Finding the biaxial strain in the (100) plane that gives GeO2 (rutile) a target band gap

I searched for the biaxial strain in the (100) plane that gives GeO2 (rutile) a band gap of 0.913 eV, accepting a deviation of 0.010 eV. All runs used PBE+D3(BJ) with VASP 6.6.1. Please keep in mind that only 0, +0.8, +1.6 and +2.4 % can be computed. Intermediate settings are not accessible.

At +0.8 %, the calculation gives 1.066 eV.

That is too high, and a single run does not show which way to go, so the next run was at +1.6 %. It gave 0.981 eV.

Linearly, the target would be reached at about +2.24 %. The nearest setting available is +2.4 %, and it yields 0.907 eV.

This agrees with 0.913 eV within the tolerance, so no further runs are needed.